This search asks at which biaxial strain in the (110) plane the strain normal to the plane of AlAgSe2 (I-42d) reaches -2.99 %, within 0.30 %. PBE+D3(BJ) calculations in CP2K 2026.2 answer it. For this question, the data set offers runs at -3, -1.5, +1.5 and +3 % and nowhere else.

Starting at -3 %, the calculation gives 3.25 %. The value so far is too high. Since a crystal that is stretched in a plane usually gets thinner across it, the search moves to +1.5 %, which gives -1.48 %. A linear estimate from the last two runs puts the target near +2.9 %. We run at +3 %, the closest setting available, and obtain -2.86 %. The target, -2.99 %, is reached within the tolerance, and the search stops.